Screening crystals that contain aluminium for a target mean nearest-neighbour distance

We seek a crystal with a mean nearest-neighbour distance of 2.438 Å, within 0.030 Å, among 12 crystals that contain aluminium. Each candidate is calculated in turn with WC, using SIESTA.

For each candidate the mean atomic mass is known in advance, as listed below.

```
candidate          mean atomic mass (u)
Al3Cd (P-6m2)                        48
AlGa2As3 (Cm)                        65
Al3In2As4P (Imm2)                    64
AlCdS2Cl (P2/m)                      48
AlGa2As2P (P3m1)                     58
AlPd3 (I4/mcm)                       87
AlGaAsP (Pmc2_1)                     51
Lu2ScAlO6 (R3)                       52
AlGaO3 (C2/m)                        29
Al2BN3 (P3m1)                        18
CaAl2C2 (P2/m)                       24
ScAlGaInO6 (R3)                      35
```

For crystals that contain aluminium, those with a higher mean atomic mass have mostly shown a larger mean nearest-neighbour distance in earlier results. The choice of the next candidate follows this pattern.

First, AlGaAsP is examined. Its mean nearest-neighbour distance is 2.398 Å.

The result is below the target. Moving to a higher mean atomic mass leads to Lu2ScAlO6, whose mean atomic mass is 52 u. The calculation gives 2.006 Å.

Contrary to the expected trend, Lu2ScAlO6 takes the value further from the target. This shows that the mean atomic mass is not the only factor. The search continues. Since the result is too low, a candidate with a higher mean atomic mass is chosen. AlPd3 has a mean atomic mass of 87 u and gives 2.571 Å.

Too high a value calls for a lower mean atomic mass. The candidate AlGa2As3, with 65 u, is calculated next and gives 2.470 Å.

A linear estimate from the last two results places the target near a mean atomic mass of 58 u. The closest remaining candidate is AlGa2As2P, at 58 u. Its result is 2.423 Å.

This crystal is therefore the one sought, and the search ends.